Target volume per atom for Rh (fcc): search over pressure

At which pressure does the volume per atom of Rh (fcc) come to 13.71 Å³, within 0.03 Å³? Calculations with r2SCAN in GPAW are used to answer this. Runs can be performed at 0, 5, 10 and 15 GPa, and at no other setting.

The search starts at 0 GPa, with a result of 13.93 Å³.

It is known that pressure lowers the volume per atom. As the value was too high, the search moved to 5 GPa, and the result was 13.69 Å³. The result agrees with the target of 13.71 Å³ within the tolerance, so no further runs were made.